Matching a set Young's modulus: survey of crystals that contain magnesium

We require a crystal, from 11 crystals that contain magnesium, whose Young's modulus is 75 GPa (tolerance 8 GPa). Each candidate is calculated in turn with SevenNet 0.13.0 at the SevenNet-0 level. For each candidate, the formation energy from previous calculations is tabulated below.

| candidate | structure | formation energy (eV/atom) |
|---|---|---|
| MgAl2O4 | R3m | -2.97 |
| MgAg | P3m1 | -0.09 |
| MgZnCd3O5 | Cm | -1.43 |
| MgCdSeS | P3m1 | -0.98 |
| MgSiAs2 | I-42d | -0.32 |
| MgHfB4 | Pmmm | -0.60 |
| MgAg2GeSe2S2 | Fmm2 | -0.49 |
| MgZnSn2As4 | Aem2 | -0.24 |
| Mg4SiSnO8 | F-43m | -2.50 |
| MgZn2CdO4 | I-42m | -1.64 |
| MgZn3Se4 | Pm-3m | -0.61 |

The selection draws on earlier results for crystals that contain magnesium, in which a higher formation energy has mostly been accompanied by a lower Young's modulus.

MgAg was calculated first and gives 47 GPa.

This is below the target, so a crystal with a lower formation energy was chosen next: MgSiAs2, whose formation energy is -0.32 eV/atom. It gives 53 GPa.

The last two results, joined by a straight line, point to a formation energy of about -1.16 eV/atom. MgCdSeS, with -0.98 eV/atom, is the closest remaining candidate and gives 37 GPa.

Contrary to the rule of thumb, MgCdSeS took the value further from the target, which shows that more than the formation energy is involved. Next comes MgZnCd3O5, chosen for its lower formation energy of -1.43 eV/atom because the last result was too low, and it yields 73 GPa.

That identifies the crystal sought. The search is complete after four runs.